## Finding the pressure that gives HfWO5 (Pmma) the wanted mean nearest-neighbour distance

The goal is a mean nearest-neighbour distance of 1.907 Å for HfWO5 (Pmma), within 0.001 Å. We vary the pressure and calculate each setting with WC in SIESTA. We pick the answer from 0, 2.5, 5 and 10 GPa, because those are the only settings we can run.

Starting at 0 GPa, we obtain 1.916 Å. With the value too high, we turn to 2.5 GPa, because pressure usually brings the atoms closer together. This run gives 1.912 Å.

The linear estimate from the last two runs points to about 5.6 GPa, so we run the nearest setting, 5 GPa, and get 1.907 Å. This meets the target of 1.907 Å within the tolerance, which ends the search after three runs.